### Finding a target band gap among sheets that contain germanium

The question was which of 13 sheets that contain germanium had a band gap of 2.3 eV, within 0.1 eV. We calculated the band gap one candidate at a time, with PBEsol in SIESTA 5.4.2. The table shows the mean nearest-neighbour distance of the candidates, as found in earlier calculations.

```
candidate,mean nearest-neighbour distance (Å)
ZrGeBi2Br2,2.83
Ge2TeSe,2.63
MgGeSn2O4,2.08
Cr2GeSnTe6,2.68
GeSnTe4,2.87
Ge4Te3Se,2.67
Ge3SnSe2S2,2.52
MgGe3O4,2.02
Ge4TeSe3,2.59
Ge2SeS3,2.45
GeBiSbTe2Se2,2.91
MgGe2SnO4,2.05
GeSnSe4,2.63
```

For sheets that contain germanium, earlier data linked mean nearest-neighbour distance and band gap. A larger mean nearest-neighbour distance mostly came with a smaller band gap. That guided which candidate we tried.

The search began with Ge3SnSe2S2, which gave 1.0 eV. The result was below the target. We chose MgGe2SnO4, whose mean nearest-neighbour distance was smaller at 2.05 Å. It gave 2.4 eV. The crystal matched the target. We stopped here.